## Selecting from crystals that contain boron by Debye temperature

The search covers 13 crystals that contain boron. Sought: a Debye temperature of 896.6 K within 30.0 K, calculated with PBEsol in VASP, one candidate per run. The table gives the known mean atomic mass of each candidate.

\begin{tabular}{lrr}
\hline
candidate & structure & mean atomic mass (u) \\
\hline
In2BSb3 & I-4m2 & 100.95 \\
AlB2AsP2 & I-4m2 & 30.91 \\
AlB2Sb3 & Imm2 & 68.98 \\
MgHfB2O6 & R-3 & 32.04 \\
EuB6 & Pm-3m & 30.97 \\
AlBPN & P3m1 & 20.69 \\
Ti2NbB6 & R-3m & 28.17 \\
B3P2N & Cmc2\_1 & 18.06 \\
B6SbP5 & P31m & 28.46 \\
Al5B3N8 & Pm & 17.46 \\
B2PN & I-42d & 16.65 \\
AlGa2BN4 & P-42m & 29.16 \\
AlBAsN & Pmc2\_1 & 31.68 \\
\hline
\end{tabular}

For crystals that contain boron, mean atomic mass and Debye temperature have mostly moved in opposite directions in earlier results: a higher mean atomic mass, a lower Debye temperature. Candidates are picked accordingly.

Starting with AlB2AsP2, the Debye temperature comes out as 677.0 K. A lower mean atomic mass should raise the result. Candidate B2PN (16.65 u) gives 1332.6 K. Straight-line estimate: mean atomic mass 26.13 u. Next: Ti2NbB6, at 28.17 u. Result 1091.5 K. The result is too high. The next candidate is AlGa2BN4, with a higher mean atomic mass of 29.16 u. It gives 820.4 K. Since the value is below the target, B6SbP5 follows, with its lower mean atomic mass of 28.46 u. It gives 873.1 K. B6SbP5 meets the target with 873.1 K, after five runs.